One candidate at a time, r2SCAN calculations in GPAW 26.7.0 give the Debye temperature of 11 crystals that contain tellurium, until one reaches 146.05 K within 2.00 K. Each candidate's mean atomic mass is already available, as listed here.

| candidate | structure | mean atomic mass (u) |
|---|---|---|
| LiAlCd2Te4 | I-42m | 96 |
| HgCdTe2 | P6_3mc | 142 |
| ZnCdHgTe3 | P3m1 | 127 |
| GaAgHg2Te4 | I-4 | 136 |
| NbCu3Te4 | I-42m | 99 |
| Zn3HgTe4 | P3m1 | 113 |
| HgPbTe2 | P4/mmm | 166 |
| Cd3TeSeS | P3m1 | 96 |
| ZnCdTe2 | I-42d | 108 |
| Hg3TeS2 | P3m1 | 132 |
| BaTe | rock salt | 132 |

Previous work on crystals that contain tellurium shows that their mean atomic masses and Debye temperatures mostly move in opposite directions, which guides the selection. We begin with Zn3HgTe4. Its Debye temperature comes out as 196.92 K. To lower the result, we choose HgPbTe2, whose mean atomic mass of 166 u is higher. The calculation gives 143.94 K. Too low. The next candidate should have a lower mean atomic mass, so we take HgCdTe2 (142 u). Its result is 147.34 K. Its value matches the target of 146.05 K within the tolerance, so this is the crystal the search looked for.